### Finding the biaxial strain in the (001) plane that gives TiGeO4 (P-42_1m) its wanted strain normal to the plane

Calculations with PBE in VASP tell us at which biaxial strain in the (001) plane the strain normal to the plane of TiGeO4 (P-42_1m) equals 0.61 % within 0.10 %. The available runs use -1.6, -0.8, +0.8 and +1.6 %, and nothing lies in between.

At +0.8 %, the first calculation yields −0.52 %. At this point the value is too low. The next run uses −0.8 %, because a crystal that is stretched in a plane usually gets thinner across it, and it gives 0.56 %. With this value inside the tolerance, no further run is needed.